Adjusting pressure to reach a target density in MgO (rock salt)

For MgO (rock salt), the pressure is varied until the density comes to 3.65 g/cm³ within 0.01 g/cm³, with each run calculated by PBEsol in SIESTA. The available settings are 0, 1.5, 3 and 6 GPa, and runs at settings in between are not possible.

The first run, at 1.5 GPa, gives 3.56 g/cm³. Our value at this stage is too low, and pressure raises the density. The next setting is therefore 6 GPa, with a result of 3.65 g/cm³. With this result inside the tolerance, no further runs are needed.